Target density in crystals that contain cobalt: candidate search

The question is which of 12 crystals that contain cobalt reaches a density of 7.37 g/cm³ within 0.10 g/cm³. Calculations with PBE in Quantum ESPRESSO address one candidate at a time. Candidates and their known mean atomic mass:

```
candidate	structure	mean atomic mass (u)
AlCo3C	Pm-3m	43.16
Co2Pd	I4/mmm	74.76
Co7SiGe	P3m1	57.03
CoCu	WC type	61.24
CoAg2Sn	Heusler	98.35
CoNiSi	P3m1	48.57
AlCo	WC type	42.96
Co2CuGe2	Pmma	65.33
Al2FeCo3	P-3m1	47.77
TiCoSb	half-Heusler	76.19
TiCo2Sn	Heusler	71.11
Ga3CoN	R3m	56.42
```

Guide for the choice: in earlier results on crystals that contain cobalt, those with a higher mean atomic mass mostly had a higher density.

CoAg2Sn is calculated first: 9.37 g/cm³.

Too high. Next is TiCo2Sn, with the lower mean atomic mass of 71.11 u, giving 8.37 g/cm³.

A straight line through the last two results puts the target at a mean atomic mass of about 43.87 u. Nearest among those left: AlCo3C (43.16 u), giving 6.99 g/cm³.

The last two results, joined by a straight line, place the target near a mean atomic mass of 50.86 u. CoNiSi, with 48.57 u, is closest of those left. Result: 7.47 g/cm³.

This is the crystal that was sought. The search ends.